This section follows a search for the biaxial strain in the (100) plane that gives Mg2AlCuSe4 (I-42m) a minimum direct gap of 2.02 eV, within 0.01 eV, the minimum direct gap being calculated with r2SCAN+D4+SOC in the unnamed plane-wave code. It should be kept in mind that the available settings are restricted to -3, -1.5, 0, +1.5 and +3 %, and no calculation can be performed between or beyond them.

The search opens with a run at 0 %, which gives 1.97 eV. The value so far lies below the target, but one run alone does not reveal the direction in which to move, so a second is made at +3 %, giving 1.87 eV. Taking the last two results as lying on a straight line gives an estimate of about -1.5 % for the target. The closest setting available is -1.5 %, where the calculation gives 2.01 eV. This lies within the tolerance, and the search ends here.

Taken together, the runs form the sequence set out in the following table.

```
strain (%)  minimum direct gap (eV)
0                              1.97
3                              1.87
-1.5                           2.01
```